The aim was to find which of 16 crystals that contain magnesium had a shear modulus of 50.6 GPa, within 2.0 GPa. The shear modulus was calculated for one candidate at a time with MACE-MPA-0 in MACE.

Values of the mean nearest-neighbour distance from earlier calculations are given below for all candidates.

```
candidate	structure	mean nearest-neighbour distance (Å)
Ca2MgNi3H9	P-3m1	1.8708
MgZn3CoO5	Imm2	2.1492
Mg4InSb	R-3m	2.8903
MgO	zinc blende	1.9934
MgZn2Cd2O5	C2/m	2.1494
Mg2InCuS4	I-42m	2.4004
Mg4HfGeO8	P3m1	1.9206
Mg6ZnCdO8	Cm	1.9964
MgHgSn2As4	I-4	2.6552
Mg2Cd3HgTe6	Cm	2.8477
MgAlGa3CdSe8	R3m	2.5902
MgZn4S5	I-4	2.3691
MgZn2Hg2S5	Imm2	2.4184
MgZnCd2Te3Se	P1	2.6443
MgRh4O8	R3m	2.0062
BaCaMg2O4	P4/mmm	2.1967
```

Among crystals that contain magnesium, earlier results had shown that the shear modulus was mostly lower where the mean nearest-neighbour distance was larger. The candidates were picked with this in mind.

MgZn4S5 came first and gave a shear modulus of 27.3 GPa.

The value was below the target. A smaller mean nearest-neighbour distance was needed, and Ca2MgNi3H9, at 1.8708 Å, gave 50.9 GPa.

That result was within the tolerance, and the search among the crystals ended with this one.